The search concerns HfBe2 (P6/mmm): which strain along [11-20] under uniaxial stress gives a volume per atom of 13.205 Å³, within 0.010 Å³? It is carried out with PET-MAD-S 1.6 in UPET 0.3.1. Calculations are possible at 0, +0.75, +1.5 and +2.25 % and at no other setting.

At +0.75 %, the first result is 13.178 Å³. So far the result is too low. It is known that stretching a crystal usually gives it more volume. The next setting was therefore +1.5 %, which gave 13.236 Å³. No setting meets the target. The results for the neighbouring settings +0.75 % and +1.5 % bracket 13.205 Å³, yet both fall outside the tolerance. +0.75 % comes closest, at 13.178 Å³. A straight line between the two results reaches the target near +1.10 %.